Screening films that contain nitrogen for a chosen ionisation energy

This part of the report searches 8 films that contain nitrogen for one with an ionisation energy of 5.65 eV, within 0.03 eV, and the ionisation energy of each candidate is calculated in turn with PBE+D3 in GPAW 26.7.0. The crystal structures used here had already been relaxed with PBEsol before these calculations were carried out.

Earlier calculations provide the band gap of all the candidates, and these values are collected in the following table.

```
candidate      crystal structure    film  band gap (eV)
Si3N4(0001)               P6_3/m   4.4 Å            1.3
ZnSiN2(11-20)               P3m1   9.1 Å            1.1
MgGeN2(11-20)               P3m1   9.6 Å            0.9
AlN(10-10)              wurtzite  13.5 Å            2.8
Si2N2O(110)               Cmc2_1   9.4 Å            3.7
GaInN2(010)               Pmc2_1  17.5 Å            0.5
AlGaPN(010)                   Cm   3.5 Å            2.7
GaAlN2(100)               Pmn2_1   9.4 Å            2.5
```

Earlier results for films that contain nitrogen show that those with a larger band gap mostly also have a higher ionisation energy, and this trend was used to guide the choice of candidates.

1. The search begins with MgGeN2(11-20), for which the calculation gives 4.80 eV.
2. The result is too low, which points to a larger band gap. The next candidate is therefore GaAlN2(100), with a band gap of 2.5 eV, and it gives 5.87 eV.
3. The value is above the target, so the search moves to a candidate with a smaller band gap. This is Si3N4(0001), whose band gap is 1.3 eV, and it gives 5.66 eV.

That is within the tolerance, which identifies this crystal as the one being searched for.